## Biaxial strain in the (111) plane as a control on the mean nearest-neighbour distance of SrVO3 (cubic perovskite)

This search targets a mean nearest-neighbour distance of 2.069 Å, within 0.001 Å, for SrVO3 (cubic perovskite). The variable is the biaxial strain in the (111) plane, and PBEsol calculations in Quantum ESPRESSO 7.5 supply each value. Runs are available at -0.5, 0, +0.5 and +1 % and at no other settings.

A first run at 0 % returns 2.063 Å. The current result is too low, and stretching a crystal usually moves its atoms apart. The next run therefore uses +0.5 % and yields 2.067 Å. A further step in the same direction, to +1 %, follows and gives 2.070 Å. This is within the tolerance of the target value, so the search ends.